SevenNet-l3i5 calculations in SevenNet 0.13.0 are used to find at which biaxial strain in the (0001) plane the density of KBiTe2 (R-3m) equals 5.41 g/cm³, within 0.01 g/cm³. The accessible settings are limited to -0.8, 0, +0.8 and +1.6 %, and no intermediate values can be run.

Starting at 0 %, the result is 5.49 g/cm³.

So far the result is too high, and stretching a crystal usually lowers its density. This points to +1.6 % as the next setting, which yields 5.40 g/cm³.

That result lies within the tolerance, so the search stops here after two runs.

For exactly 5.41 g/cm³, interpolation between runs gives about +1.422 %.